Which of 12 crystals of three elements has a band gap of 1.6 eV, within 0.2 eV? Band gap is calculated one candidate at a time with GLLB-SC in GPAW 26.7.0. Structures were relaxed beforehand with rev-vdW-DF2.

The candidates, with mean atomic mass as already known:

```
candidate  structure  mean atomic mass (u)
W3MoTe8         Pmm2                 139.0
Ge4Te3S           Pm                  88.2
GeSnS2        Pmc2_1                  63.9
LiHO          P4/nmm                   8.0
Bi2TeSe2        R-3m                 140.7
Mo4Te5Se3         Pm                 104.9
Ge2NF           Aem2                  44.6
Ga2PBr           R3m                  62.6
MgGeO2          Pnma                  32.2
ZnCd2F6         Immm                  44.9
AlIn2N3         Cmcm                  49.8
PdBrCl          P2/c                  73.9
```

Among crystals of three elements, a higher mean atomic mass has mostly gone with a smaller band gap in earlier results. The choice follows this.

Run 1 is Mo4Te5Se3, with band gap at 1.1 eV. The value lies below the target, and a candidate with a lower mean atomic mass is taken: Ge4Te3S (88.2 u), which gives 0.5 eV. Contrary to the guide, Ge4Te3S is further off. Mean atomic mass alone does not set the result. Continuing. Since the value is too low, we choose PdBrCl, with a lower mean atomic mass of 73.9 u, and obtain 1.2 eV. Linear estimate from the last two results: mean atomic mass about 65.7 u. Closest remaining is GeSnS2, at 63.9 u, giving 1.5 eV. This crystal meets the target of 1.6 eV within tolerance. Search ends.